Using r2SCAN in VASP, I calculated the effective hole mass for one candidate at a time, to find which of 14 crystals of space group P4mm reaches 0.53 mₑ within 0.02 mₑ.

From earlier calculations, the band gap of every candidate is already known. The values are as follows.

| candidate | band gap (eV) |
|---|---|
| Rb2Cu2TeSe | 0.82 |
| Ti2GePbO6 | 1.63 |
| HfSnPb2O6 | 2.92 |
| BaMg2AsP | 1.51 |
| NaTi2BiO6 | 2.83 |
| Na2Cu2TeSe | 0.75 |
| Cs2Mg2SbP | 1.32 |
| GeSnTeSe | 0.34 |
| BaCd2AsP | 0.67 |
| Mg3Pb3Se4S2 | 1.32 |
| ZrTiGe2O6 | 1.72 |
| Ti2SnPb3O9 | 2.01 |
| SnPbBr2F2 | 2.39 |
| Ti2SnPbO6 | 1.14 |

The search was guided by a trend seen in earlier results for crystals of space group P4mm, namely that a larger band gap mostly comes with a larger effective hole mass.

Starting with HfSnPb2O6, I obtained an effective hole mass of 0.69 mₑ. This value is too high. A smaller band gap was called for, so I chose SnPbBr2F2, at 2.39 eV, which gave 1.23 mₑ. This went against the rule of thumb: with SnPbBr2F2, the value moved further from the target. Evidently the band gap is not the only factor, and I continued. To bring the value down, the next crystal needed a smaller band gap. I took GeSnTeSe, with 0.34 eV, and the result was 0.10 mₑ. The last two results, taken on a straight line, point to a band gap of about 1.12 eV. With 1.14 eV, Ti2SnPbO6 comes nearest of the remaining candidates, and its result was 0.52 mₑ. That result identifies the crystal I was looking for, and no further candidates were examined.